Log: screening films that contain oxygen by ionisation energy

Target: an ionisation energy of 6.121 eV, within 0.200 eV, among 13 films that contain oxygen. Calculations are r2SCAN in the unnamed plane-wave code, one candidate per run.

Listing the mean nearest-neighbour distance of each candidate, taken from calculations done before:

| candidate | crystal structure | film | mean nearest-neighbour distance (Å) |
|---|---|---|---|
| Li2O(010) | Pnma | 6.2 Å | 1.8555 |
| Zn2GaNO2(100) | Cmc2_1 | 9.6 Å | 1.9087 |
| GeO2(001) | rutile | 8.7 Å | 1.8115 |
| SiO2(10-10) | P3_121 | 7.2 Å | 1.5561 |
| TiO2(100) | Pbcn | 11.3 Å | 1.8460 |
| GaBiO3(001) | Pcca | 19.8 Å | 1.9031 |
| SrCaTi2O6(100) | I-42m | 10.9 Å | 1.9769 |
| PaYO4(110) | I4_1/amd | 3.8 Å | 2.1475 |
| MgTaNbO6(001) | P-42_1m | 9.2 Å | 1.8763 |
| Ag2O3(010) | Fdd2 | 9.7 Å | 1.9731 |
| BaO(001) | rock salt | 5.5 Å | 2.4757 |
| Zn2CuAs2O8(001) | P-1 | 18.8 Å | 1.7455 |
| NbAlO4(100) | P2_1 | 9.7 Å | 1.8609 |

Earlier results for films that contain oxygen show that those with a larger mean nearest-neighbour distance mostly have a lower ionisation energy. I use this to choose the next candidate. I started with TiO2(100) and got 8.104 eV. The result is above the target, so I picked PaYO4(110), with a larger mean nearest-neighbour distance of 2.1475 Å. Result: 5.585 eV. The linear estimate from the last two results is a mean nearest-neighbour distance of about 2.0833 Å. The closest remaining candidate is SrCaTi2O6(100), at 1.9769 Å, which gives 6.517 eV. The search turns up nothing further. What I have so far, together with the rule behind the search, places the wanted mean nearest-neighbour distance between 1.9769 Å and 2.1475 Å. I have no untried candidate in that range. My closest result remains 6.517 eV, for SrCaTi2O6(100).